The question is which biaxial strain in the (001) plane gives BaSrCuP2 (Cmc2_1) a volume per atom of 26.22 Å³, within 0.03 Å³. Runs at several settings with PBEsol in GPAW answer it. For reference, the available settings are -1, 0, +1 and +2 %, and no others.

At -1 %, the first calculation yields 25.99 Å³.

A value that is too low calls for a change of setting, and stretching a crystal usually gives it more volume. The next choice is +1 %, with a result of 26.48 Å³.

From the last two runs, a linear estimate gives roughly -0.1 %. The next run is at 0 %, the nearest available setting, with a result of 26.24 Å³.

The value is now close enough to 26.22 Å³, and the search ends after three runs.